The question is which of 9 point defects in crystals that contain aluminium reaches a substitution energy of 2.79 eV, within 0.30 eV. We answer it by calculating one candidate after the other with HSE06 in the unnamed code. Earlier calculations have already provided the distance to the site's neighbours for all candidates. They are collected in the following table.

```
candidate	crystal structure	defect	mean distance to neighbours (Å)
LaAlO3	R-3c	Co-doped, cell of 40 atoms	1.9647
Ti2AlN	P6_3/mmc	Bi-doped, cell of 32 atoms	2.6918
TiAlCu2	Heusler	Zr-doped, cell of 32 atoms	2.6951
AlRu	CsCl type	Cu-doped, cell of 32 atoms	2.5445
AlN	wurtzite	Cl-doped, cell of 72 atoms	2.3862
Ti2Al2Cu2PtIr	P-4m2	Si-doped, cell of 32 atoms	2.6139
AlAgO2	Pna2_1	Zn-doped, cell of 32 atoms	1.9556
TaAl4Ir5	P4/mmm	Nb-doped, cell of 40 atoms	2.8629
AlCu	C2/m	Ga-doped, cell of 30 atoms	2.7441
```

To choose the next candidate, we use a trend seen in earlier results for point defects in crystals that contain aluminium: where the distance to the site's neighbours is larger, the substitution energy is mostly lower.

First we calculate Zr-doped TiAlCu2 and find -0.25 eV.

The result is below the target. We therefore try Cl-doped AlN, with a smaller distance to the site's neighbours of 2.3862 Å, and obtain 8.73 eV.

Joining the last two results by a straight line, we expect the target at a distance to the site's neighbours near 2.5905 Å. The closest remaining candidate is Si-doped Ti2Al2Cu2PtIr (2.6139 Å), which gives 0.35 eV.

A linear estimate from the last two results points to a distance to the site's neighbours of about 2.5476 Å. Of those left, Cu-doped AlRu is nearest at 2.5445 Å. It gives 2.85 eV.

That is close enough to the target of 2.79 eV, so this crystal is our answer.